Determination of the biaxial strain in the (0001) plane that yields a target volume per atom in GeSnSeS3 (P3m1)

At which biaxial strain in the (0001) plane does the volume per atom of GeSnSeS3 (P3m1) attain 20.636 Å³, within a tolerance of 0.070 Å³? This question is addressed by r2SCAN+D3(BJ) calculations in GPAW. Calculations could be carried out only at -4.5, -3, -1.5 and 0 %.

The first run, at -3 %, gives 21.143 Å³. The current value is too high. As stretching a crystal usually gives it more volume, the appropriate next setting is -4.5 %, for which the calculation returned 20.657 Å³. The value thus meets the target of 20.636 Å³ within the stated tolerance, and the search ends here after two runs.